Setting strain along [010] under uniaxial stress for a target static permittivity in ThTi2O6 (C2/c)

The question is at which strain along [010] under uniaxial stress the static permittivity of ThTi2O6 (C2/c) reaches 33.3, within 0.1. Calculations with r2SCAN in the unnamed code answer it. Only the settings -1, -0.5, 0, +0.5 and +1 % are available for runs.

At −0.5 % the result is 33.7. The target is lower. With one run only, the way to go is unclear. The next run is at +0.5 %. It gives 34.5. By a linear estimate, the target lies near −1.00 %. The next run uses −1 %, which is nearest. It gives 33.3. This lies within the tolerance, and the search ends.